We need the pressure that brings the density of NaIn2AgS4 (C2/m) to 5.122 g/cm³, within 0.010 g/cm³. Runs are made with PBEsol in Quantum ESPRESSO. Runs are possible at 0, 1, 2 and 3 GPa only.

We begin at 2 GPa and get 5.193 g/cm³. It is known that pressure raises the density. The value is too high, so 1 GPa is the next setting. It gives 5.119 g/cm³. This is within the tolerance. The search ends after two runs.